The question is at which biaxial strain in the (001) plane the minimum direct gap of K2SiF6 (Fm-3m) reaches 9.85 eV, within 0.01 eV. It is answered by calculations with HSE06@PBE in GPAW. The crystal structures had previously been relaxed with r2SCAN. At settings other than 0, +0.75, +1.5 and +2.25 %, no runs could be done.

A first run is made at 0 %. It gives 9.90 eV. The first run was made at one end of the available range of settings, and its value was too high. Only settings on one side therefore remain, and the next run, at +0.75 %, gives 9.85 eV. The deviation from the target is now within the tolerance, and the search is concluded.